Searching crystals that contain tantalum for a chosen c-axis thermal expansion coefficient at 300 K

The goal was to find, among 13 crystals that contain tantalum, a crystal with a c-axis thermal expansion coefficient at 300 K of 18.0 ×10⁻⁶/K, give or take 0.8 ×10⁻⁶/K. Candidates were calculated one by one with PET-OMAD-S in UPET. For each candidate, the shear modulus was known from previous calculations. These values are collected in the following table.

```
candidate  structure  shear modulus (GPa)
Ti2TaC2N       P-3m1               171.24
HfTaC2         P-3m1               148.80
TaGa3         I4/mmm                57.08
TiTaC2          R-3m               163.42
TaPt          P4/mmm               120.77
ZrTaN2         P-3m1               164.10
TaNi3         I4/mmm               106.90
TaSi2         I4/mmm               105.27
TaV2N3           R32               222.93
TaN           I4_1md               193.51
TaNbC2          R-3m               143.59
TiTaN2         P-3m1               165.74
Hf2TaC3        P-3m1               173.48
```

Earlier results for crystals that contain tantalum showed that those with a higher shear modulus mostly had a smaller c-axis thermal expansion coefficient at 300 K, and this guided the choice.

The calculation for TaPt, the first candidate, gave -3.0 ×10⁻⁶/K. The value was too low, pointing to a lower shear modulus. The next candidate, TaGa3 with 57.08 GPa, gave 17.7 ×10⁻⁶/K. That was close enough to 18.0 ×10⁻⁶/K, so this crystal was the one the search had been looking for. It took two runs.